**Screening crystals that contain manganese for a chosen density of states near the Fermi level**

The task is to find which of 13 crystals that contain manganese has a density of states near the Fermi level of 1.005 states/eV per atom, within 0.020 states/eV per atom. The density of states near the Fermi level is calculated for one candidate at a time, with PBEsol in GPAW. The volume per atom of each candidate is known from earlier calculations. The table lists these values.

| candidate | structure | volume per atom (Å³) |
|---|---|---|
| Mn2BiAs | P-6m2 | 18.1 |
| MnGe2 | I4/mcm | 14.1 |
| MnCr2CoGe2 | P3m1 | 12.0 |
| Mn2GaB | Pmn2_1 | 11.0 |
| MnAgBr2 | R3m | 24.4 |
| MnAuSb | P4/nmm | 18.7 |
| MnInNiPt | F-43m | 14.7 |
| MnGaAgPt | F-43m | 14.9 |
| Mn3ZnTe4 | P-43m | 29.7 |
| MnCu2SnSe4 | I-42m | 23.0 |
| MnFe2CoPt2 | P4/mmm | 13.0 |
| MnFe2Pt | I4/mmm | 12.9 |
| Mn3Fe3Si2 | P-6m2 | 10.8 |

The choice of candidates is guided by earlier results. For crystals that contain manganese, those with a larger volume per atom mostly have a lower density of states near the Fermi level.

MnInNiPt is calculated first. It gives 0.590 states/eV per atom. The target is higher than this. A smaller volume per atom is needed. Mn2GaB, with 11.0 Å³, yields 0.616 states/eV per atom. Too low a value calls for a smaller volume per atom. The next candidate is Mn3Fe3Si2, at 10.8 Å³. The result is 1.003 states/eV per atom. This is within the tolerance. This crystal is the one sought.